The search looks among 12 crystals of space group Cm for one with a density of 2.977 g/cm³, within 0.200 g/cm³. Candidates are calculated one by one with LDA in CP2K. The candidates and their known mean atomic masses are:

| candidate | mean atomic mass (u) |
|---|---|
| Mg2GeSnO4 | 37.99 |
| Hg4Pb4SeS7 | 120.91 |
| Cd5HgTe6 | 127.35 |
| Bi2Sb2Te5S | 133.15 |
| Al5GaSb2P4 | 47.67 |
| Hg2SeS | 128.05 |
| Ga4As3P | 66.83 |
| GeSnSb4Te2S6 | 80.42 |
| ScAlIn2O6 | 39.76 |
| Al3Ga2InTe6 | 91.73 |
| Ge2Sb2Te3Se2 | 103.28 |
| B2PN | 16.65 |

The choice among crystals of space group Cm is guided by earlier results. Within crystals of space group Cm, a higher mean atomic mass mostly comes with a higher density.

1. ScAlIn2O6 comes first and gives a density of 5.710 g/cm³.
2. This is too high, so a crystal with a lower mean atomic mass is next: B2PN, at 16.65 u. It gives 2.935 g/cm³.

This crystal meets the target of 2.977 g/cm³, so the search stops here.